The search covers 8 sheets that contain germanium, looking for an ionisation energy of 5.055 eV give or take 0.030 eV. Each candidate is calculated in turn, with r2SCAN in VASP. The structures had been relaxed beforehand with r2SCAN+rVV10.

Earlier calculations give the band gap of each candidate, as listed below.

```
candidate           form  band gap (eV)
Sc2Ge2Se5       2 layers           1.04
TiGeO3      single layer           1.96
GeSnBi4Te8      2 layers           0.83
Ge2Bi2Se5       2 layers           0.72
GeSnS3          2 layers           1.91
GeSnSb4Te8      2 layers           0.49
Ge2Sb2Se5   single layer           0.74
GeBi2Te4        2 layers           0.89
```

For sheets that contain germanium, earlier results link a larger band gap with a higher ionisation energy in most cases. That trend steers the choice of candidate.

The search starts with GeSnSb4Te8, whose ionisation energy comes out at 4.700 eV. Since the value is too low, GeBi2Te4 is chosen for its larger band gap of 0.89 eV. Its result is 5.074 eV. Having found the crystal that meets the target, the search stops after two runs.